## A search among crystals that contain germanium for a chosen minimum direct gap

The task is to identify, from 12 crystals that contain germanium, a crystal whose minimum direct gap equals 1.157 eV within 0.090 eV. I proceed candidate by candidate, calculating the minimum direct gap with PBE+D3(BJ) in CP2K. The following table summarises the mean nearest-neighbour distance of each candidate, taken from calculations carried out earlier.

```
candidate         mean nearest-neighbour distance (Å)
Ca4GeBr4 (P-43m)                                 2.92
Mg4GeBr4 (P-43m)                                 2.73
GeS2 (P4_2/nmc)                                  2.26
SiGeO4 (I4_1md)                                  1.80
SiGeO4 (Cmmm)                                    1.82
SiGe3 (P3m1)                                     2.43
Li2ZnGeO4 (C2/m)                                 1.98
GeSn3S8 (P2/m)                                   2.53
GeSnO4 (I-4m2)                                   1.95
Ge3N4 (P6_3/m)                                   1.85
GeS2 (P3_221)                                    2.25
MgAg2GeS4 (I-4)                                  2.34
```

To choose among the candidates, I rely on a trend seen in earlier results for crystals that contain germanium: where the mean nearest-neighbour distance is larger, the minimum direct gap is mostly smaller. I began with GeSn3S8, for which the minimum direct gap comes out as 0.927 eV. The result is below the target. Moving to a smaller mean nearest-neighbour distance, I took SiGe3, at 2.43 Å, which gives 0.255 eV. The result for SiGe3 does not follow the rule of thumb and lies further from the target. The mean nearest-neighbour distance is therefore not the only factor, and I continue. As the value is too low, I went on to Li2ZnGeO4, whose mean nearest-neighbour distance of 1.98 Å is smaller. The calculation gives 2.653 eV. The straight line through the previous two points meets the target at a mean nearest-neighbour distance near 2.26 Å. I chose GeS2 (P4_2/nmc), at 2.26 Å, as the nearest remaining candidate and found 1.164 eV. This is the crystal I was looking for, so the search ends here, after four runs.